The question here is at which strain along [001] under uniaxial stress the basal-plane Drude plasma energy of CuAu (P4/mmm) reaches 8.156 eV, within 0.040 eV. We answer it with PBE calculations in SIESTA. The structures used here come from an earlier relaxation with PBEsol. The available settings are limited to -3, -1.5, 0, +1.5 and +3 %.

The first run, at 0 %, gives 8.381 eV. Too high so far. To see which way the value moves, we make a second run at -3 %, which gives 8.748 eV. From a straight line through the previous two runs, the estimate is about +1.8 %. The next run is at +1.5 %, as near to it as we can get, giving 8.140 eV. The result is close enough to the target, so we are done after three runs.

For reference, here are all of these runs again, in the order they were carried out.

| strain (%) | basal-plane Drude plasma energy (eV) |
|---|---|
| 0 | 8.381 |
| -3 | 8.748 |
| 1.5 | 8.140 |